### Strain normal to the plane of Sr2Mn2O5 (Pbam) as a function of biaxial strain in the (010) plane

For Sr2Mn2O5 (Pbam), the strain normal to the plane depends on the biaxial strain in the (010) plane. Using MACE-MPA-0 in MACE, we search for the biaxial strain in the (010) plane that gives 1.7 %, within 0.2 %. Consider only -1.5, -0.75, +0.75 and +1.5 %, since runs at any other setting are not possible here.

The first run, at +0.75 %, gives -0.8 %. With the value too low, the next setting is chosen on the side indicated by the fact that a crystal that is stretched in a plane usually gets thinner across it. This is -1.5 %, and the result is 1.7 %. The value is accepted. In total, two runs were made.